Among 14 crystals that contain lanthanum, we look for a transverse speed of sound of 2.052 km/s, within 0.070 km/s. The transverse speed of sound of each candidate is calculated in turn, with MACE-MPA-0 in MACE. The mean atomic mass of all candidates is known beforehand and is given in the table.

\begin{tabular}{lrr}
\hline
candidate & structure & mean atomic mass (u) \\
\hline
LaYSc2O6 & P-3m1 & 41.4 \\
LaLuSc2O6 & P-3m1 & 50.0 \\
LaSe & rock salt & 108.9 \\
La2LuInO6 & R3 & 66.4 \\
LaNiPd4 & Cmmm & 103.9 \\
LaNbSn2O6 & C2/m & 56.5 \\
LaAsO4 & I4\_1/amd & 46.3 \\
Sr2LaIrO6 & R-3 & 60.2 \\
LaZn3O4 & P-43m & 49.9 \\
CaLa2HfO6 & P2\_1/c & 59.2 \\
LaRhSb & P-62m & 121.2 \\
LaTa2AlO8 & C2 & 54.6 \\
La3Al & Cu3Au type & 110.9 \\
La3Al2FeO9 & Cmmm & 44.7 \\
\hline
\end{tabular}

Earlier results for crystals that contain lanthanum show that those with a higher mean atomic mass mostly have a lower transverse speed of sound. We use this to guide the choice. Our first calculation is for LaNiPd4, with a result of 2.201 km/s. That is too high, so we turn to a crystal with a higher mean atomic mass: La3Al, with 110.9 u. It gives 2.003 km/s. That is within the tolerance, so this crystal is the one we wanted.